# Search among crystals that contain boron for a target Young's modulus

Which of 9 crystals that contain boron has a Young's modulus of 191 GPa, within 10 GPa? Candidates are run in turn with PET-OMat-S in UPET 0.3.1. The formation energy of each candidate is known from earlier calculations and is listed below.

```
candidate     structure  formation energy (eV/atom)
Ga3InBSb5           R3m                       0.097
ZrHf2BCN             Pm                      -1.147
YCoAgB2           I-4m2                      -0.076
GaB3P4            P-43m                      -0.206
Al2InB3SbAs5         Cm                       0.091
GaB2PN2           I-4m2                      -0.318
VSnBC              P3m1                       0.245
B3SbAsP            Imm2                       0.083
CoPtB2            I-4m2                      -0.071
```

Among crystals that contain boron, a higher formation energy has mostly gone with a lower Young's modulus in earlier results, and the search uses this to choose the next candidate.

1. Starting with Ga3InBSb5, the calculated Young's modulus is 63 GPa.
2. Below target. The next candidate, GaB2PN2, has a lower formation energy of -0.318 eV/atom and returns 360 GPa.
3. The last two results, joined by a straight line, point to a formation energy of roughly -0.082 eV/atom. Next: YCoAgB2 (-0.076 eV/atom), result 193 GPa.

That matches the target of 191 GPa, so this crystal is the one sought. The search is complete after three runs.